Which of 12 crystals of space group Ima2 that contain sulfur has a band gap of 1.46 eV, within 0.06 eV? To answer this, I calculated the band gap of one candidate after another with PBEsol in VASP 6.6.1. From earlier calculations, I have the following values of volume per atom for the candidates.

| candidate | volume per atom (Å³) |
|---|---|
| Hg2TeS | 24.505 |
| Lu2SO2 | 16.103 |
| GaBSO2 | 13.346 |
| Sn2SeS3 | 23.942 |
| CdHgSeS | 26.850 |
| Zn2SeS | 20.789 |
| Ga2TeS | 23.404 |
| CS2 | 19.014 |
| In2TeS | 27.716 |
| NbAgSO2 | 14.966 |
| Pb2TeS | 28.945 |
| MgZn2HgSe2S2 | 23.138 |

Earlier results for crystals of space group Ima2 that contain sulfur show that those with a larger volume per atom mostly have a smaller band gap. I used this to guide the choice of the next candidate. The band gap of Pb2TeS, the first candidate, is 0.00 eV. Because this is too low, I picked CS2 next, with a smaller volume per atom (19.014 Å³). The calculation yields 1.55 eV. A linear estimate from the last two points gives a volume per atom of about 19.591 Å³, so I chose Zn2SeS, whose volume per atom of 20.789 Å³ is the nearest among the remaining candidates. This gives 1.49 eV. This crystal is therefore the one I was looking for.